At what biaxial strain in the (110) plane does the mean nearest-neighbour distance of Cd3Pb3Se4S2 (P4mm) reach 2.817 Å, within 0.003 Å? We answer this with PET-OMat-S calculations in UPET. We can carry out calculations at -1.6, -0.8, 0, +0.8 and +1.6 %, and at no other settings.

The first run, at −0.8 %, gives 2.790 Å.

Because stretching a crystal usually moves its atoms apart, a result that is too low calls for a move towards +0.8 %. That run gives 2.818 Å.

Close enough to 2.817 Å, so the search is complete.

An interpolation puts exactly 2.817 Å at about +0.743 %.